We screen 14 crystals of space group P-42m for an effective electron mass of 0.37 mₑ, allowing 0.03 mₑ, with sequential r2SCAN calculations in VASP 6.6.1.

We list the band gap of all candidates, taken from earlier calculations, in the table below.

```json
[
  {"candidate": "NaCaYCu2S4", "band gap (eV)": 1.6},
  {"candidate": "Cd4Te2SeS", "band gap (eV)": 0.9},
  {"candidate": "Al2GaInSb4", "band gap (eV)": 0.6},
  {"candidate": "Ga3InTl4Se8", "band gap (eV)": 0.9},
  {"candidate": "Al4Bi2SbAs", "band gap (eV)": 0.8},
  {"candidate": "AlGa2InSb4", "band gap (eV)": 0.5},
  {"candidate": "AlGaIn2As4", "band gap (eV)": 0.7},
  {"candidate": "ZrHf2GeO8", "band gap (eV)": 4.5},
  {"candidate": "CaZnCd2O4", "band gap (eV)": 1.2},
  {"candidate": "CaBe6CdS8", "band gap (eV)": 3.4},
  {"candidate": "HfSn3O8", "band gap (eV)": 2.5},
  {"candidate": "Al4SbAsP2", "band gap (eV)": 0.9},
  {"candidate": "Ga4SbAs2P", "band gap (eV)": 0.5},
  {"candidate": "BaCa3Zr4O12", "band gap (eV)": 4.3}
]
```

In earlier results for crystals of space group P-42m, crystals with a larger band gap mostly show a larger effective electron mass. The search relies on this trend.

1. The first candidate is Ga4SbAs2P, whose effective electron mass comes out at 0.06 mₑ.
2. A larger band gap should raise the result, so we calculate NaCaYCu2S4, with 1.6 eV, and find 0.36 mₑ.

The search ends with NaCaYCu2S4, whose value of 0.36 mₑ matches 0.37 mₑ within the tolerance.